Among 15 crystals that contain sulfur, a refractive index of 2.31, within 0.03, is sought. Each candidate is calculated in turn with r2SCAN in the unnamed plane-wave code. The band gap of each candidate, known from earlier calculations, is listed below.

| candidate | structure | band gap (eV) |
|---|---|---|
| AlAgS2 | P3m1 | 2.32 |
| BaCaSO | Cmcm | 2.64 |
| Zr2AsP3S12 | Pm | 1.70 |
| Ca2Mg4TeS5 | C2/m | 2.15 |
| Mg2ZnHgTeS3 | Cm | 1.75 |
| ScTlS2 | P6_3/mmc | 1.20 |
| Ge2SeS3 | C2 | 2.59 |
| ZnAlAsS | R3m | 1.82 |
| Zn7CdS8 | P3m1 | 2.16 |
| Ga4Te2SeS3 | Cm | 2.36 |
| TaCu3SeS3 | R3m | 1.99 |
| ScCuS2 | I-42d | 1.29 |
| LiAlS2 | P6_3/mmc | 2.41 |
| AgGaS2 | I-42d | 1.57 |
| Ag3SbS3 | R3c | 1.12 |

The choice is guided by earlier results for crystals that contain sulfur: a larger band gap usually comes with a lower refractive index.

LiAlS2 is calculated first and gives 2.13. The result lies below the target, so TaCu3SeS3 is tried next, as its band gap is smaller (1.99 eV). It gives 2.45. Drawing a straight line through the two most recent results points to a band gap of roughly 2.17 eV. Among the candidates left, Zn7CdS8 lies closest, at 2.16 eV, and its calculation returned 2.34. The result is within the tolerance. This crystal is the one sought, found after three runs.